The lattice parameter c of InBiS3 (R3m) depends on the share of S replaced by Te. The aim is a value of 10.405 Å, within 0.050 Å. The runs use rVV10 in the unnamed plane-wave code. Calculations are available only at 0, 33.3, 50, 83.3 and 100 %.

Run 1 is at 50 % and gives 9.933 Å. The value so far is below the target. The direction of change is not yet known. A second run at 83.3 % gives 10.387 Å. The target of 10.405 Å is reached within the tolerance. The search ends after two runs.